**Finding the biaxial strain in its plane at which BiSbS3 (single layer) reaches a target band gap**

At which biaxial strain in its plane does the band gap of BiSbS3 (single layer) come to 1.095 eV, within 0.005 eV? This was determined from BLYP calculations in SIESTA. All calculations were performed on structures relaxed beforehand with PBEsol. Within this study, runs can be made at 0, +0.8, +1.6 and +2.4 % and at no other setting.

At 0 %, the initial calculation yields 1.192 eV. +1.6 % was tried next, because the first run, made at the end of the range of settings, gave a value that was too high and left candidates on one side only. It gave 1.126 eV.

Linear estimation from the last two results places the target near +2.35 %, so we ran +2.4 %, which yields 1.092 eV. Since this result is within the tolerance, no further runs were needed. In total, the search took three runs.